This protocol describes a search through 10 crystals that contain selenium for a band gap of 0.37 eV, within 0.08 eV. The candidates are calculated one by one with VASP at the PBEsol level.

For each candidate, the volume per atom is known from previous calculations, as listed here.

| candidate | structure | volume per atom (Å³) |
|---|---|---|
| SiGeSnSe6 | P2 | 35.319 |
| GaTlTeSe | Pm | 27.515 |
| Na4SeS | P4/mmm | 24.278 |
| CsLuCdSe3 | Cmcm | 29.942 |
| GaHgSe2 | R-3m | 21.266 |
| Se3S | Im-3m | 20.380 |
| Zn6Te3Se2S | Pm | 24.466 |
| Cd6Te3SeS2 | Cm | 29.807 |
| Zn2SeS | Pmmn | 17.085 |
| LiDySe2 | R-3m | 22.198 |

Among crystals that contain selenium, a larger volume per atom mostly goes with a larger band gap, as earlier results show. We use this to choose which candidate to calculate.

For GaTlTeSe, the first candidate, the band gap is 0.24 eV. That is too low, so a crystal with a larger volume per atom is next: Cd6Te3SeS2, with a volume per atom of 29.807 Å³. It gives 0.43 eV. The calculation for Cd6Te3SeS2 gives 0.43 eV, which meets the target of 0.37 eV. In total, two runs were needed.